We look for the pressure at which MgS (rock salt) has a volume per atom of 17.560 Å³, within 0.100 Å³, and run r2SCAN calculations in GPAW to find it. For this question, the data set offers runs at 0, 3, 6, 9 and 12 GPa and nowhere else.

The search begins at 12 GPa, which gives 15.663 Å³. Because the value is too low and pressure lowers the volume per atom, the search chooses 9 GPa next. That run returns 16.059 Å³. The last two runs, joined by a straight line, point to about -2.4 GPa. The closest available setting, 0 GPa, gives 17.627 Å³. With this result inside the tolerance, the search is complete.